### Adjusting strain along [001] under uniaxial stress to reach a set density for Hf3MoN2 (Amm2)

Question: at which strain along [001] under uniaxial stress does the density of Hf3MoN2 (Amm2) reach 12.411 g/cm³, within 0.009 g/cm³? Answered by calculations with PET-OMat-S in UPET 0.3.1. Settings that can be run are limited to 0, +1.2, +2.4 and +3.6 %.

At 0 % the first run gives 12.479 g/cm³.

Current value: too high. Since stretching a crystal usually lowers its density, the next setting is +1.2 %. Result: 12.413 g/cm³.

That meets the target 12.411 g/cm³ within tolerance. Search stopped after two runs.